The mean nearest-neighbour distance of Ti2Ni2SiGe (P2_1/m) depends on the biaxial strain in the (010) plane, and PBEsol runs in VASP 6.6.1 are used to find where it reaches 2.391 Å, within 0.001 Å. The set of permitted settings is limited to -1, -0.5, 0, +0.5 and +1 %.

At 0 %, the first run yields 2.396 Å.

The current value is too high. Since stretching a crystal usually moves its atoms apart, the next run uses -1 %, which gives 2.391 Å. This is within the tolerance of the target, and the search ends after two runs.